For Al4Te2SeS (P3m1), the pressure giving a mean nearest-neighbour distance of 2.442 Å, within 0.004 Å, was sought. The runs used PBE+D3(BJ) in VASP. Runs were available for 0, 2, 4 and 8 GPa, and only for these.

The search began at 2 GPa, which gave 2.494 Å. The result up to this point was too high, and pressure usually brings the atoms closer together. The search accordingly moved to 8 GPa, where the value was 2.442 Å. The search ended here, since the result was within the tolerance.